Target: a density of 5.70 g/cm³, within 0.20 g/cm³, among 13 crystals that contain silicon. Candidates are calculated sequentially with PBE in VASP 6.6.1. The table below gives the known mean atomic mass of every candidate.

| candidate | mean atomic mass (u) |
|---|---|
| Si2C (Fmmm) | 22.73 |
| Ti3SiN (Pm-3m) | 37.14 |
| YRu3Si (Pm-3m) | 84.04 |
| Si3Se2 (P-62m) | 48.44 |
| Mo3Si (Fm-3m) | 78.98 |
| SiBN (P-6m2) | 17.63 |
| SiAs5 (F-43m) | 67.12 |
| Si2C3 (I4/mmm) | 18.44 |
| SiSn5 (P-3m1) | 103.61 |
| Si3GeC4 (P-43m) | 25.62 |
| Si3Sb (Cu3Au type) | 51.50 |
| Nb3Si2O (P-6m2) | 58.48 |
| Ti3MoSi8 (P4/mmm) | 38.69 |

In earlier results for crystals that contain silicon, crystals whose mean atomic mass is higher mostly have a density that is higher as well. This trend steers the search. First, Si3Se2 is calculated, giving 2.73 g/cm³. As the value falls short of the target, a crystal with a higher mean atomic mass is chosen next. This is YRu3Si, at 84.04 u, and the result is 7.88 g/cm³. Linear estimate for the mean atomic mass at the target: about 68.97 u. Nearest remaining candidate: SiAs5, at 67.12 u, giving 5.57 g/cm³. As this falls within the tolerance, the search ends with this crystal after three runs.